The aim was to find the biaxial strain in the (010) plane for which ReMo3S8 (Pmm2) has a mean nearest-neighbour distance of 2.397 Å, to a tolerance of 0.001 Å. Calculations were carried out with PBE+D3(BJ) in VASP. Runs are available at -2, -1, 0, +1 and +2 % and at no other settings.

The first run was performed at 0 % and gave 2.392 Å.

It is known that stretching a crystal usually moves its atoms apart. With the current value too low, the search moved to +1 %, where the result was 2.396 Å.

The result is within the tolerance, and no further runs were needed. In total the search took two runs.